The search seeks, among 10 crystals that contain nitrogen, one with a formation energy of -0.8080 eV/atom to within 0.0300 eV/atom, calculating each candidate in turn with MS-PBEl in VASP. The mean nearest-neighbour distance of each candidate, known from earlier calculations, is listed below.

```
candidate,mean nearest-neighbour distance (Å)
NbVN2 (P3m1),1.911
Ta2WCN2 (Pm),2.078
Hf3AlN (Cmcm),2.360
NbGaN2 (P3m1),1.991
NbAlN2 (P3m1),1.948
InN (zinc blende),2.180
ZrMoN2 (P-6m2),2.194
Zr3AlN (Cmcm),2.399
ZrHf2AlN (Cmc2_1),2.365
ZrHfN2 (P-6m2),2.271
```

In earlier results for crystals that contain nitrogen, those with a larger mean nearest-neighbour distance mostly showed a lower formation energy. Candidates are chosen with this in mind. Calculation begins with Zr3AlN, whose formation energy is -0.9910 eV/atom. To raise the result, Hf3AlN, with a smaller mean nearest-neighbour distance of 2.360 Å, is calculated next: -0.9321 eV/atom. The last two results, joined by a straight line, point to a mean nearest-neighbour distance near 2.278 Å. Among those left, ZrHfN2 at 2.271 Å is closest, and it gives -1.6551 eV/atom. The result for ZrHfN2 moved away from the target, against the rule of thumb, so mean nearest-neighbour distance is not the only factor. Since the value is too low, NbAlN2 follows, with its smaller mean nearest-neighbour distance of 1.948 Å. The result is -0.7956 eV/atom. It is thus the crystal sought, found after four runs.